Among 8 crystals that contain mercury, we looked for a crystal whose density of states near the Fermi level came to 0.53 states/eV per atom, to within 0.02 states/eV per atom, running LDA in VASP 6.6.1 for one candidate at a time. The structures we used had already been relaxed with PBEsol, a different method from the one used here.

We already had the mean atomic mass for each candidate, as the table below shows.

```
candidate            mean atomic mass (u)
Hg3As2 (Pn-3m)                        150
Sc6AlHgC2 (P4/mmm)                     52
CdHg3Te3Se (P4/mmm)                   147
NaScCdHg (P4mm)                        95
Hg2TeS (Pmmn)                         140
NaHg (Cmcm)                           112
MnHgSeS (R3m)                          92
Hg2AsI (P3m1)                         151
```

Earlier work on crystals that contain mercury had shown that a higher mean atomic mass mostly meant a lower density of states near the Fermi level, so we chose accordingly.

First up was Hg2TeS. Its density of states near the Fermi level was 0.44 states/eV per atom. With the result below the target, we chose NaHg, which had a lower mean atomic mass at 112 u, and got 0.37 states/eV per atom. This time the rule of thumb failed. NaHg took us further from the target, so the mean atomic mass was not all that counted. We kept going. Since the result was below the target, we moved to a lower mean atomic mass and took MnHgSeS (92 u), which gave 0.54 states/eV per atom. So this was the crystal we had been looking for.